A set work function sought among films with (100) faces

Calculations with LDA in the unnamed plane-wave code were run on 10 films with (100) faces, one at a time, to find one whose work function reached 5.7 eV within 0.1 eV. Earlier calculations had given the mean nearest-neighbour distance for every candidate. These values are listed below.

\begin{tabular}{lrrr}
\hline
candidate & crystal structure & film & mean nearest-neighbour distance (Å) \\
\hline
LaPd2As2(100) & I4/mmm & 10.6 Å & 2.5822 \\
HfAl3(100) & I4/mmm & 3.9 Å & 2.6751 \\
Cu3Pt(100) & P2/m & 12.6 Å & 2.4531 \\
CoGe(100) & C2/m & 5.6 Å & 2.3114 \\
YIr2Si2(100) & I4/mmm & 10.0 Å & 2.4751 \\
Ni2SiGe(100) & P2\_1 & 9.1 Å & 2.3049 \\
CuRhF8(100) & Imm2 & 9.3 Å & 1.7870 \\
TiTaSi2(100) & Cmmm & 10.5 Å & 2.5382 \\
Ta5Nb2W7(100) & – & 11 Å, Nb at the surface & 2.6764 \\
TiAg(100) & P4/nmm & 4.3 Å & 2.6458 \\
\hline
\end{tabular}

Previous results for films with (100) faces had shown that the work function was mostly smaller where the mean nearest-neighbour distance was larger. This was used to pick candidates.

Run 1 was on YIr2Si2(100). The work function came to 4.7 eV. Below target, so the search went to Ni2SiGe(100), whose mean nearest-neighbour distance of 2.3049 Å is smaller. Result: 4.9 eV. To bring the value up toward the target, a smaller mean nearest-neighbour distance was tried: CuRhF8(100), at 1.7870 Å, which gave 8.9 eV. The search ended without a match. The results so far and the rule guiding the search indicated that the wanted crystal should have a mean nearest-neighbour distance between 1.7870 Å and 2.3049 Å, but none of the untried candidates fell in that range. The closest result was that of Ni2SiGe(100), at 4.9 eV.